The aim is to identify which of 9 crystals of space group F-43m has a band gap of 5.37 eV within 0.10 eV. Candidates are calculated one after another with PBE0@PBE in GPAW. Prior to these calculations, all structures were relaxed with PBE. The mean atomic mass of each candidate is already known and is listed in the following table.

```
candidate   mean atomic mass (u)
BaHfMoO6                      56
SiGeO4                        27
ZnIn4CdO8                     55
CaZrHfPbO6                    61
BaCaYNbO6                     46
BaCaYPO6                      39
KLaMgWO6                      48
CsLiWO4                       55
LaTlCdMoO6                    65
```

The choice of candidates is guided by earlier results for crystals of space group F-43m, in which a higher mean atomic mass mostly goes with a smaller band gap.

For BaCaYPO6, the first candidate, the calculated band gap is 7.12 eV.

This result is above the target, so a crystal with a higher mean atomic mass is taken next: ZnIn4CdO8, whose mean atomic mass is 55 u. It gives 3.11 eV.

A linear estimate from the last two results places the target near a mean atomic mass of 46 u. The closest remaining candidate is BaCaYNbO6, at 46 u, which yields 5.55 eV.

From the last two results, a linear estimate points to a mean atomic mass of roughly 47 u. Among those left, KLaMgWO6 is closest with 48 u. It returns 5.35 eV.

With this result inside the tolerance, the crystal is identified as the one sought, after four runs.